Identification of a crystal with the required electron affinity among sheets that contain nitrogen

Sought is the crystal among 8 sheets that contain nitrogen with an electron affinity of 3.5 eV, within 0.1 eV. The electron affinity is calculated one candidate at a time with HSE06@PBE in GPAW. Prior to these calculations, the structures had been relaxed with PBE+D3(BJ).

The band gap of each candidate is known from earlier calculations and is listed below.

| candidate | form | band gap (eV) |
|---|---|---|
| AgNO2 | 2 layers | 2.6 |
| In2NCl | 2 layers | 1.8 |
| ZrBrN | single layer | 3.1 |
| BiAsN2F2 | 2 layers | 3.3 |
| ZrSnN2Cl2 | 2 layers | 2.6 |
| HfBrN | 2 layers | 3.4 |
| AlB3P2N2 | single layer | 2.7 |
| NbAlBr2N2 | single layer | 2.4 |

For sheets that contain nitrogen, earlier calculations indicate that the electron affinity is mostly smaller where the band gap is larger. Candidates are selected with this in mind. For AgNO2, the first candidate, the electron affinity comes out as 4.9 eV. Too high. A larger band gap is chosen next, that of HfBrN (3.4 eV), which yields 3.5 eV. With two runs made in total, this crystal is identified as the one sought.